# Finding the biaxial strain in the (001) plane that brings Al3GaO6 (Pm) to a chosen volume per atom

To find where the volume per atom of Al3GaO6 (Pm) comes to 9.461 Å³, within 0.020 Å³, we vary the biaxial strain in the (001) plane and calculate each setting with PET-OMAD-S in UPET. Each candidate setting must come from this list: 0, +0.8, +1.6 and +2.4 %.

The search opens at +1.6 % with a result of 9.692 Å³. So far the result is too high, and physics points the way: stretching a crystal usually gives it more volume. The search therefore tries 0 % and obtains 9.474 Å³. That meets the target of 9.461 Å³ within the tolerance, so no further runs are needed.